Our task is to find, among 17 crystals that contain oxygen, a crystal whose mean nearest-neighbour distance equals 1.677 Å within 0.020 Å. Calculations with LDA in VASP 6.6.1 are carried out for one candidate at a time.

Each candidate's mean atomic mass is known already, and the table below lists it.

| candidate | structure | mean atomic mass (u) |
|---|---|---|
| MoSnO4 | Cmmm | 46.4 |
| Li2Si2O5 | Ccc2 | 16.7 |
| SrFe2PbO6 | P4/mmm | 50.3 |
| CrNiO4 | Cmcm | 29.1 |
| TaRuO4 | Cmmm | 57.7 |
| ScAlIn2O6 | P-6m2 | 39.8 |
| NbO2 | fluorite | 41.6 |
| Zr2HfTiO8 | Immm | 44.7 |
| Sc2TiSiO7 | Cm | 25.3 |
| ZnAl2O4 | spinel | 26.2 |
| PbZrO3 | Amm2 | 69.3 |
| HfO2 | P3_121 | 70.2 |
| TiO2 | C2 | 26.6 |
| MoGeO4 | Cmmm | 38.8 |
| BaTiO3 | P4mm | 46.6 |
| K2TaBiO6 | P4/mmm | 56.4 |
| Al3InO6 | C2/m | 29.2 |

The choice is guided by a tendency seen in earlier results for crystals that contain oxygen: a higher mean atomic mass mostly goes with a larger mean nearest-neighbour distance. The search starts at SrFe2PbO6, whose calculated mean nearest-neighbour distance is 2.035 Å. As the result is too high, we proceed to Li2Si2O5, whose mean atomic mass of 16.7 u is lower. The calculation gives 1.672 Å. This meets the requirement, and the search is complete after two runs.